The task is to find the biaxial strain in the (001) plane that gives Zn2GaPN4 (I-4) a volume per atom of 10.535 Å³. The result may differ from the target by 0.010 Å³. Each run uses LDA in CP2K 2026.2. Runs can be carried out at 0, +1, +2 and +3 % and at no other settings.

The search starts at 0 %. The result is 10.356 Å³.

At this point the value is too low. The relevant fact is that stretching a crystal usually gives it more volume. This points to +2 % as the next setting. The run gives 10.529 Å³. That meets the target of 10.535 Å³. No further runs are needed.